## Target mean nearest-neighbour distance among crystals that contain silver

Among 9 crystals that contain silver, I search for a mean nearest-neighbour distance of 1.8786 Å within 0.0300 Å, using PET-OMAD-S+D3(BJ) in UPET 0.3.1 for one candidate after another. The table gives the known mean atomic mass of each candidate.

```json
[
  {"candidate": "LiGa2AgO4", "structure": "P3m1", "mean atomic mass (u)": 40},
  {"candidate": "Cs2VAgO4", "structure": "Cmc2_1", "mean atomic mass (u)": 61},
  {"candidate": "Ca3Ag3SbAsP", "structure": "P-6", "mean atomic mass (u)": 75},
  {"candidate": "BaAg2S2", "structure": "P-3m1", "mean atomic mass (u)": 83},
  {"candidate": "AlAgSi2N4", "structure": "I-4", "mean atomic mass (u)": 31},
  {"candidate": "Na2In3AgS6", "structure": "C2/m", "mean atomic mass (u)": 58},
  {"candidate": "KAlAgF5", "structure": "Pmmm", "mean atomic mass (u)": 34},
  {"candidate": "GaAg2BTe4", "structure": "I-4", "mean atomic mass (u)": 101},
  {"candidate": "Ca3Ag3Sb2As", "structure": "P-62m", "mean atomic mass (u)": 85}
]
```

My choice was guided by earlier results for crystals that contain silver. In these, a higher mean atomic mass mostly comes with a larger mean nearest-neighbour distance.

The first candidate is GaAg2BTe4, with a mean nearest-neighbour distance of 2.4240 Å. To bring the value down, I pick Cs2VAgO4, with a lower mean atomic mass (61 u), and get 2.0800 Å. A linear estimate gives a mean atomic mass of about 38 u. The nearest remaining candidate is LiGa2AgO4 with 40 u, and its result is 1.8765 Å. It matches the target of 1.8786 Å, so the search ends with this crystal.